# Finding the pressure that sets the mean nearest-neighbour distance of InN (wurtzite)

For InN (wurtzite), the mean nearest-neighbour distance should be 2.1346 Å, within 0.0010 Å. Which pressure gives this? PBEsol calculations in the unnamed plane-wave code are used to find out. We can run the calculation at 0, 1.5, 3 and 4.5 GPa only.

Start at 0 GPa. The result is 2.1562 Å. The value so far is too high. We know that pressure usually brings the atoms closer together. So the next setting is 1.5 GPa. It gives 2.1485 Å. The last two runs give a straight line. It reaches the target at about 4.2 GPa. We run at 4.5 GPa, the nearest setting, and get 2.1342 Å. The value lies within the tolerance, so we stop.